Which of 12 crystals of four elements has a refractive index of 2.24, within 0.04? To find out, we calculate the refractive index with PBE in VASP, one candidate at a time. Previous calculations provide a starting point: the band gap of each candidate, shown here.

| candidate | structure | band gap (eV) |
|---|---|---|
| MgAl2SiO6 | P-6m2 | 1.41 |
| ZrHf2TiO8 | C222 | 2.95 |
| RbLiSO4 | P6_3 | 5.33 |
| Li2ZrTeO6 | R3 | 2.82 |
| KTiTlF6 | P3m1 | 3.86 |
| TaNbB2O8 | I-4m2 | 2.90 |
| ScAgPBr | R3m | 1.47 |
| TaAlPb2O6 | P4/mmm | 1.56 |
| LaLuAl2O6 | R3 | 5.09 |
| Ba4TiSn3O12 | Im-3m | 1.92 |
| Sr2P2CCl2 | C2/m | 1.62 |
| Ba2LuNbO6 | Fm-3m | 2.98 |

For crystals of four elements, earlier results show that band gap and refractive index tend to move in opposite directions: a larger band gap mostly means a lower refractive index. We use this to pick the next candidate.

First up is ZrHf2TiO8, and its refractive index is 2.18.

Since the value falls short, we look for a smaller band gap and choose Li2ZrTeO6, with 2.82 eV. Its result is 2.09.

The result for Li2ZrTeO6 moved away from the target, against the rule of thumb, so the band gap is not all that counts. The search goes on. Since the value falls short, we look for a smaller band gap and choose Ba4TiSn3O12, with 1.92 eV. Its result is 2.26.

This is the crystal we were looking for.